Among 9 carbon-doped crystals that contain nitrogen, the aim is one with a substitution energy of 5.068 eV, give or take 0.100 eV. The substitution energy is calculated with PBEsol in the unnamed code for one candidate after another.

As a starting point, here is the change in volume per atom of each candidate from earlier calculations.

| candidate | crystal structure | defect | change in volume (%) |
|---|---|---|---|
| Zr3InN2 | P6_3/mmc | C-doped, cell of 36 atoms | 0.59 |
| SiGe5N8 | Cc | C-doped, cell of 28 atoms | 0.79 |
| ScAlN2 | P3m1 | C-doped, cell of 36 atoms | 0.82 |
| Sc2GaIn2N5 | R3m | C-doped, cell of 40 atoms | 0.57 |
| Cr2N | P-31m | C-doped, cell of 27 atoms | 0.37 |
| Sc2InN3 | P-3m1 | C-doped, cell of 24 atoms | 0.95 |
| Al2InN3 | Cm | C-doped, cell of 36 atoms | 0.73 |
| Ga2AsN | R3m | C-doped, cell of 28 atoms | -0.58 |
| MgSiN2 | P3m1 | C-doped, cell of 36 atoms | 0.39 |

A useful pattern holds for carbon-doped crystals that contain nitrogen in earlier results: a larger change in volume per atom mostly comes with a higher substitution energy. The search starts with C-doped Ga2AsN, which gives 1.074 eV. Below the target, then. Next in line is C-doped Al2InN3, chosen for its larger change in volume per atom of 0.73 %, and it gives 4.319 eV. To bring the value up, a crystal with a larger change in volume per atom is chosen: C-doped ScAlN2, at 0.82 %. It gives 5.099 eV. This is the crystal the search was looking for, found after three runs.